This section describes a search over 12 crystals of space group I-4m2. The target is a mean nearest-neighbour distance of 1.95 Å, with a tolerance of 0.02 Å, and each mean nearest-neighbour distance is computed with PBEsol in the unnamed plane-wave code, one candidate at a time. The table below lists the mean atomic mass of each candidate, which is already known.

```
candidate   mean atomic mass (u)
Al2GaSb2P                  66.36
Hg3Te2Se                  155.99
Sc2Ga2SbN5                 42.12
HfNiRuSi2                  78.88
YAl2InN4                   39.21
FeCoB2                     34.10
ZrTiW2N4                   70.35
Al3BiAs2                   73.30
ZrHf2NbN4                  74.64
GeC                        42.32
Si4GeC5                    24.50
NbSbO4                     46.44
```

To choose among the candidates, we relied on a trend seen in earlier results for crystals of space group I-4m2: a higher mean atomic mass mostly comes with a larger mean nearest-neighbour distance.

The first candidate is Al2GaSb2P, and its mean nearest-neighbour distance comes out as 2.53 Å.

To bring the value down, we take Si4GeC5, which has a lower mean atomic mass (24.50 u). This gives 1.90 Å.

A straight-line estimate through the latest two results gives a mean atomic mass of about 27.82 u. Of the candidates not yet calculated, FeCoB2 lies nearest, at 34.10 u, and yields 1.94 Å.

This crystal is the one the search was after. Finding it took three runs in total.